### The volume per atom of crystals that contain nickel and the choice of a crystal

A volume per atom of 17.7 Å³, within 0.3 Å³, is sought among 15 crystals that contain nickel, calculating the candidates one by one with PBEsol in VASP.

Already known for each candidate is the mean atomic mass, listed as follows.

```
candidate	mean atomic mass (u)
Ta3NiC4 (Immm)	81.2
MnFeCo2Ni2Pd2 (Pmmm)	69.9
Lu2NiIr (Heusler)	150.2
Al2NiCuRu2 (P4mm)	63.1
VFeNi6 (Fm-3m)	57.4
ZrNiGe2 (Pmn2_1)	73.8
La2NiCuSb4 (P-4m2)	110.9
Li2NiSiO4 (Fmm2)	20.6
Mn2Co3Ni3 (Pmm2)	57.8
MgNi2O3 (P-3m1)	31.6
Co3NiPd4 (R-3m)	82.6
NiPtGe (Pmn2_1)	108.8
Ni2PdRuSi4 (Pm)	54.7
Ca2NiPtO6 (P-3m1)	43.0
NaNiO2 (P6_3/mmc)	28.4
```

In crystals that contain nickel, as earlier results show, the volume per atom mostly rises with the mean atomic mass, being larger where the mean atomic mass is higher, and the choice follows this.

1. The first candidate is Ta3NiC4, with a volume per atom of 10.2 Å³.
2. The result is too low, which points to a higher mean atomic mass. The next candidate is therefore Lu2NiIr, with a mean atomic mass of 150.2 u, and it gives 17.8 Å³.

The crystal sought is thus found, its value meeting the target of 17.7 Å³ within the tolerance.